Search among crystals of space group Cmmm for a given density

Among 13 crystals of space group Cmmm, one with a density of 7.58 g/cm³, within 0.30 g/cm³, is sought. The density is obtained with HISS in the unnamed code, one candidate per run.

The candidates and their known mean atomic mass are as follows.

```
candidate     mean atomic mass (u)
AlWS4                           57
SrCo2O3                         42
BaCo2O3                         51
Mn3Cd2Re3Ge4                   103
Al7Ag                           37
VSnO4                           39
AlGaCu10Hg4                     96
Al7Cu                           32
Ta2O5                           63
Al7Ir                           48
Ta2Se5                         108
ZrHf2N                         116
Hf2NbN                         116
```

Among crystals of space group Cmmm, a higher mean atomic mass has mostly gone with a higher density in earlier results. The choice of candidates follows this trend. Starting with BaCo2O3, the result is 5.77 g/cm³. Since the value is below the target, a crystal with a higher mean atomic mass is chosen next. This is Ta2O5 (63 u), which gives 7.71 g/cm³. The value falls inside the tolerance. This is the crystal the search was for.